The aim is to find the shear strain between [0001] and [11-20] at which ScInBi2O6 (R3) has a mean nearest-neighbour distance of 2.134 Å, within 0.001 Å. The mean nearest-neighbour distance is calculated with PBE in VASP 6.6.1. Calculations are available only at 0, +2.25, +4.5 and +6.75 %.

At +4.5 %, the first run yields 2.141 Å.
The value is above the target. Since a single run gives no direction, a second run follows at +6.75 %, with 2.134 Å.
The target value 2.134 Å is reached within the tolerance, which ends the search.